Which of the 13 crystals that contain gallium has an effective electron mass of 0.219 mₑ? A result within 0.010 mₑ is accepted, and the effective electron mass is obtained for each candidate separately from PBE calculations in SIESTA 5.4.2.

The following values of the minimum direct gap are available from earlier calculations.

| candidate | structure | minimum direct gap (eV) |
|---|---|---|
| ScGaN2 | Pna2_1 | 3.35 |
| GaInBN3 | Cm | 1.32 |
| Ga4As3P | P-43m | 0.48 |
| ScGaN2 | P3m1 | 2.16 |
| Sc3AlGaN5 | R3m | 1.56 |
| Li2AlGaO4 | C2/m | 4.56 |
| AlGaIn2O6 | Cm | 1.69 |
| YGa2N3 | Cm | 1.13 |
| YGa2N3 | P3m1 | 1.34 |
| AlGaO3 | R-3 | 3.86 |
| Al2Ga3InN6 | Cm | 1.72 |
| YGaN2 | Pmc2_1 | 1.38 |
| YSc3GaN5 | R3m | 1.25 |

For crystals that contain gallium, earlier results indicate that the effective electron mass is mostly larger where the minimum direct gap is larger. This trend is used in choosing the next candidate.

YGaN2 is calculated first. The result is 0.245 mₑ. A value above the target calls for a crystal with a smaller minimum direct gap. The choice falls on YGa2N3 (Cm) (1.13 eV), which yields 0.152 mₑ. From a linear estimate based on the last two results, the target should be met at a minimum direct gap near 1.31 eV. The closest candidate left is GaInBN3, with 1.32 eV, for which 0.225 mₑ is obtained. This result is within the tolerance of the target, so the search among the crystals is complete.